We looked for a crystal among 15 crystals that contain tin whose band gap is 1.6 eV, with a tolerance of 0.1 eV. Each candidate was calculated in turn with PBE in VASP.

We start from the mean nearest-neighbour distances of the candidates, which were calculated before:

| candidate | mean nearest-neighbour distance (Å) |
|---|---|
| TiSnO4 (P2_1/c) | 2.004 |
| CdFe3Sn (R3m) | 2.574 |
| Zn2CdSnO4 (P1) | 2.056 |
| Ba3Zr2SnO9 (P4/mmm) | 2.276 |
| Ta2Sn2O7 (Fd-3m) | 2.094 |
| Sr3HfSn2O9 (P4/mmm) | 2.226 |
| Cs2SnI4Br2 (I4/mmm) | 3.110 |
| Cd4SiSnO8 (F-43m) | 1.965 |
| BaHf2SnO6 (Amm2) | 2.150 |
| SrSnBi2 (I4/mmm) | 3.494 |
| Ba2SrZr2SnO9 (P3m1) | 2.262 |
| MgNi2Sn (Heusler) | 2.676 |
| GeSnC14 (Amm2) | 1.640 |
| Hf4Si2GeSnO16 (P-4m2) | 1.809 |
| GeSnPb14 (P-42m) | 2.963 |

Among crystals that contain tin, earlier results show that a smaller band gap is mostly found where the mean nearest-neighbour distance is larger. This guided our choice. The first candidate is GeSnC14, and its band gap comes out as 1.9 eV. Since this is too high, the next candidate should have a larger mean nearest-neighbour distance. We chose Hf4Si2GeSnO16 (1.809 Å) and got 3.5 eV. Against our rule of thumb, Hf4Si2GeSnO16 ends up further from the target. This shows that the mean nearest-neighbour distance is not the only thing that counts, so we continued the search. With the result too high, CdFe3Sn is selected for its larger mean nearest-neighbour distance (2.574 Å). Its calculated value is 0.0 eV. From a straight line through the last two results, the target lies at a mean nearest-neighbour distance of about 2.224 Å. The nearest candidate left is Sr3HfSn2O9, with 2.226 Å, giving 1.6 eV. That is close enough, so this is the one.